Which of 14 lead-doped crystals has a substitution energy of 3.046 eV, within 0.200 eV? We answer this by calculating the substitution energy with PET-OMat-S in UPET 0.3.1, one candidate after the other. Earlier calculations give the distance to the site's neighbours of each candidate, listed in the table below.

```
candidate     crystal structure                      defect  mean distance to neighbours (Å)
PdSe2                      Pa-3  Pb-doped, cell of 24 atoms                             3.00
GeO2                   P4_2/mnm  Pb-doped, cell of 24 atoms                             2.12
MgZnAl4S8                 F-43m  Pb-doped, cell of 28 atoms                             2.75
TaAlCo2                 Heusler  Pb-doped, cell of 32 atoms                             2.68
KNa3Al2In2                P-4m2  Pb-doped, cell of 32 atoms                             3.31
YAgF4                      R-3m  Pb-doped, cell of 24 atoms                             2.52
BaRh2As2                 I4/mmm  Pb-doped, cell of 25 atoms                             2.73
Fe6PdPt                  P4/mmm  Pb-doped, cell of 32 atoms                             2.72
Ni2Pt2SiGe3                  Pm  Pb-doped, cell of 32 atoms                             2.86
MnPtSb             half-Heusler  Pb-doped, cell of 24 atoms                             2.77
AlGaIn2As2P2               Fmm2  Pb-doped, cell of 32 atoms                             2.72
TiS                     WC type  Pb-doped, cell of 36 atoms                             2.71
Al3GaSb4                    R3m  Pb-doped, cell of 32 atoms                             2.94
ScAl2InN4                   I-4  Pb-doped, cell of 32 atoms                             2.27
```

Among lead-doped crystals, a larger distance to the site's neighbours has mostly gone with a lower substitution energy in earlier results, and the search uses this to choose the next candidate.

1. The search begins with Pb-doped PdSe2, whose substitution energy is 0.605 eV.
2. The target lies above this result, so the search continues with Pb-doped TaAlCo2, which has a smaller distance to the site's neighbours of 2.68 Å. It yields 3.040 eV.

That settles it after two runs: this crystal is the one we were looking for.